There are 10 crystals of space group I-42d to choose from. We want a density of 5.504 g/cm³, with a tolerance of 0.090 g/cm³. GPAW computes one candidate at a time with PBEsol.

Below, each candidate appears with its known mean atomic mass.

```
candidate,mean atomic mass (u)
Mg2SiO4,20.1
SnO2,50.2
Zn2SeS,60.4
CuBO2,26.6
BeGeAs2,57.9
CaTiN2,29.0
GaAuTe2,130.5
GeSnP2,63.3
BeGeP2,35.9
GaCuSe2,72.8
```

The choice rests on earlier results for crystals of space group I-42d. There, a higher mean atomic mass mostly comes with a higher density. First candidate: Mg2SiO4, with a density of 3.024 g/cm³. The value falls short of the target. We pick a higher mean atomic mass. GaCuSe2 has 72.8 u and yields 5.568 g/cm³. That is the crystal we wanted. The search took two runs.